What we set out to find was the biaxial strain in the (0001) plane that brought the minimum direct gap of Sc4InN5 (R-3m) to 1.433 eV within 0.010 eV, using PBEsol calculations in VASP 6.6.1. Only the settings -1.5, 0, +1.5 and +3 % are admissible for the calculations.

At -1.5 %, the starting point, the calculation gave 1.196 eV. That first run, at the outermost setting, gave a value that was too low. Nothing lay past it, so we went the other way to +1.5 %, and the result was 1.435 eV.

So we had hit the target within the tolerance and stopped. Interpolating between the runs, we found that exactly 1.433 eV would have been reached at about +1.47 %.